Calculations with MACE-MPA-0 in MACE are used to find the pressure at which the volume per atom of Hf2TiPb3O9 (P4/mmm) comes to 13.212 Å³, to within 0.040 Å³. Calculations are available only at 0, 4, 8 and 12 GPa.

At 0 GPa, the starting point, the calculation gives 13.812 Å³.

Because pressure lowers the volume per atom, a value that is too high points to 8 GPa as the next setting. This run gives 13.233 Å³.

With this result inside the tolerance, the search is complete after two runs.